Solving for the biaxial strain in the (0001) plane at which MgTe (wurtzite) reaches a target mean nearest-neighbour distance

The question is at which biaxial strain in the (0001) plane the mean nearest-neighbour distance of MgTe (wurtzite) reaches 2.7861 Å. A tolerance of 0.0020 Å is allowed. Calculations with PBE in GPAW answer it. We can run the calculation at -3.6, -2.4, -1.2 and 0 %, and at no other setting.

At -3.6 %, the first run yields 2.7708 Å. The value so far is too low. We know that stretching a crystal usually moves its atoms apart. The next setting is therefore -2.4 %. It gives 2.7849 Å. The target of 2.7861 Å is met within the tolerance. The search stops here.